At which share of Zn replaced by Cu does the volume per atom of Mg2Zn3CdO6 (Cm) come to 12.981 Å³, within 0.020 Å³? We answer this with MACE-MPA-0 runs in MACE. The only settings we can calculate are 0, 33.3, 66.7 and 100 %.

We start at 100 % and get 12.646 Å³. At the extreme setting tried first, the value is too low, so only one direction is open. The next run takes 33.3 % and returns 12.937 Å³.

Still short of the target after a step in the right direction. A run further on, at 0 %, gives 12.991 Å³. That lies close enough to 12.981 Å³, and the search ends after three runs.